# Surface energy screening of films with (110) faces against a target value

Which of 12 films with (110) faces has a surface energy of 2.7 J/m², within 0.1 J/m²? To answer this, candidates are calculated one after another using LDA in SIESTA 5.4.2. The mean nearest-neighbour distance of each candidate is known from earlier calculations and is listed below.

```
candidate	crystal structure	film	mean nearest-neighbour distance (Å)
PdSi(110)	P4/nmm	9.6 Å	2.4194
SnPb2TeSe2(110)	I4/mmm	9.2 Å	2.9810
CoNiPd2(110)	Pmmm	4.3 Å	2.4341
CdSe(110)	zinc blende	10.8 Å	2.5934
MgO(110)	rock salt	17.9 Å	2.0593
Sn(110)	fcc	8.5 Å	3.1408
MgCdAg2(110)	Heusler	7.0 Å	2.7972
Cu(110)	fcc	8.8 Å	2.4332
MgAu(110)	CsCl type	9.2 Å	2.7555
HfSiO4(110)	I4_1/amd	4.7 Å	1.7215
ZnCdPt2(110)	P4/mmm	4.1 Å	2.6574
InN(110)	zinc blende	7.1 Å	2.1000
```

Among films with (110) faces, a larger mean nearest-neighbour distance has mostly gone with a lower surface energy in earlier results. This trend is used to choose which candidate to try.

A first calculation, for MgCdAg2(110), returns 1.2 J/m².

The result lies below the target. The next choice, MgO(110), has a smaller mean nearest-neighbour distance of 2.0593 Å and gives 2.7 J/m².

With this the search is complete after two runs: this is the crystal required.